# Tuning the maximum zone-centre phonon frequency without LO shift of HfSeS (single layer) by strain along a shortest lattice vector under uniaxial stress

At which strain along a shortest lattice vector under uniaxial stress does the maximum zone-centre phonon frequency without LO shift of HfSeS (single layer) equal 307.9 cm⁻¹, within 0.4 cm⁻¹? PBEsol calculations in GPAW 26.7.0 are used to answer this. Runs are available at 0, +0.8, +1.6 and +3.2 % and at no intermediate or further settings.

The first calculation is done at 0 % and gives 310.8 cm⁻¹. The first run used a setting at one end of the available range, and the result was too high. Only settings on one side are therefore left, and +0.8 % was run next. It gave 308.7 cm⁻¹. Continuing in the same direction to +1.6 % gives 306.6 cm⁻¹, as the previous step was too short. No available setting meets the target. The neighbouring settings +0.8 % and +1.6 % give results on either side of 307.9 cm⁻¹, both outside the tolerance. +0.8 % comes closest with 308.7 cm⁻¹, and linear interpolation places the target at about +1.10 %.